Calculations with PET-OMat-S in UPET were used to determine the strain along [11-20] under uniaxial stress at which the volume per atom of GaIn5N6 (P3m1) reaches 15.351 Å³, within 0.010 Å³. No settings other than -3, -2, -1 and 0 % were considered in the calculations.

A first run is made at −2 %. It gives 15.242 Å³.

The next run used −1 %, which gave 15.314 Å³. This setting was chosen on the side indicated by physics, since stretching a crystal usually gives it more volume and the preceding value was too low.

Continuing in the same direction, a run at 0 % is made, as the last step fell short. It yields 15.382 Å³.

The closest result, 15.382 Å³, was obtained with 0 %, but it lies outside the tolerance, as does the result for the other neighbouring setting. Of the two settings, −1 % and 0 %, neither reaches 15.351 Å³, which lies between their results. Linear interpolation gives about −0.5 %.